# Identifying a crystal with a target formation energy among crystals that contain tantalum

We sought, among 12 crystals that contain tantalum, a crystal with a formation energy of -0.46 eV/atom to within 0.10 eV/atom. Candidates were calculated one after another with PBEsol using VASP. The mean nearest-neighbour distance of each candidate, known from earlier calculations, is listed in the following table.

```
candidate,mean nearest-neighbour distance (Å)
Sr2TaAlO6 (Fm-3m),2.084
Ti2Ta2NbVC6 (Amm2),2.130
TaMoN (I-4m2),2.120
HfTa3C2 (C2/m),2.190
Rb3KTa4O12 (Cm),2.079
TaNb2PO10 (P4mm),1.777
TaO2F (P4/mmm),1.956
TiTa2B6 (R-3m),1.971
TaNb (P4/nmm),2.831
TaNbWP3 (Amm2),2.478
TaB2 (P6_3/mmc),1.952
TaPd5 (F-43m),2.676
```

For crystals that contain tantalum, earlier results indicate that the formation energy is mostly higher where the mean nearest-neighbour distance is larger. The search made use of this relation.

We began with TaNb2PO10, for which the formation energy is -2.44 eV/atom.

As the result falls short of the target, we turned to a crystal with a larger mean nearest-neighbour distance, namely TaNbWP3 (2.478 Å), which yields -0.88 eV/atom.

A straight line through the two most recent results meets the target at a mean nearest-neighbour distance near 2.667 Å. The nearest remaining candidate, TaPd5 with 2.676 Å, gives -0.11 eV/atom.

The search concluded without a match. On the basis of the results obtained and the rule that guided the selection, the desired crystal should have a mean nearest-neighbour distance between 2.478 Å and 2.676 Å, but none of the untried candidates falls within this interval. The closest result was that of TaPd5, at -0.11 eV/atom.